Goal: find, among 11 crystals that contain niobium, a crystal whose mean nearest-neighbour distance is 2.278 Å within 0.010 Å. Calculations use SevenNet-0 in SevenNet, one candidate at a time.

Already available for every candidate is the mean atomic mass, listed here.

| candidate | mean atomic mass (u) |
|---|---|
| Nb6AsC5 (P-31m) | 58 |
| HfTaNb2C4 (P-6m2) | 74 |
| NbBO4 (I4_1/amd) | 28 |
| TiNb2CN2 (P-6m2) | 46 |
| NbV2Pt (Ama2) | 97 |
| ZrHfNbN3 (Imm2) | 67 |
| NbMo2CN2 (P3m1) | 54 |
| Nb4P3C (Pmmm) | 60 |
| Nb4CrN5 (I4/mmm) | 49 |
| Sc2TaNbO8 (Pmmm) | 41 |
| HfNbO4 (P-4m2) | 56 |

Previous data on crystals that contain niobium link a higher mean atomic mass to a larger mean nearest-neighbour distance in most cases, and that steers which candidate comes next.

The search starts with Nb4CrN5, whose mean nearest-neighbour distance comes out at 2.145 Å. Too low. Next is Nb4P3C, which has a higher mean atomic mass (60 u), giving 2.378 Å. Above target, so the next pick is NbMo2CN2, whose mean atomic mass, 54 u, is lower. Result: 2.174 Å. With the value too low, Nb6AsC5 comes next for its higher mean atomic mass of 58 u, and it gives 2.272 Å. Close enough to 2.278 Å. This crystal is the one, found after four runs.